The aim is to find, among 11 crystals that contain gallium, one with a band gap of 0.91 eV, within 0.10 eV. Candidates are calculated one at a time with LDA in GPAW. PBE was used beforehand to relax the crystal structures. For every candidate, the mean atomic mass is known in advance:

\begin{tabular}{lr}
\hline
candidate & mean atomic mass (u) \\
\hline
LuAl6GaO12 (R3) & 29.9 \\
AlGaIn2As2P2 (P1) & 67.3 \\
Ga2Ag2TeS3 (C2) & 72.4 \\
Ti6GaSn (P-6m2) & 59.5 \\
Ga5InN6 (Pm) & 45.6 \\
ScGa3O6 (Cm) & 35.0 \\
AlGaIn3Sb4As (Cm) & 100.3 \\
Al3GaB2N6 (Cm) & 21.4 \\
Al2Ga2P3N (Cm) & 37.5 \\
Ga2NiTe4 (P-42m) & 101.2 \\
AlGaBi2 (R3m) & 128.7 \\
\hline
\end{tabular}

In earlier results for crystals that contain gallium, crystals with a higher mean atomic mass mostly show a smaller band gap, and the candidates are chosen accordingly. The first candidate is Ga2Ag2TeS3, with a band gap of 0.50 eV. Ti6GaSn follows, as its mean atomic mass of 59.5 u is lower and the last result was too low. The result is 0.00 eV. With Ti6GaSn, the result moved away from the target, against expectation from mean atomic mass. Other factors play a part, and the search goes on. Since the result is too low, Al2Ga2P3N is chosen for its lower mean atomic mass (37.5 u). It gives 0.93 eV. Here the result falls within the tolerance, identifying this crystal as the one looked for.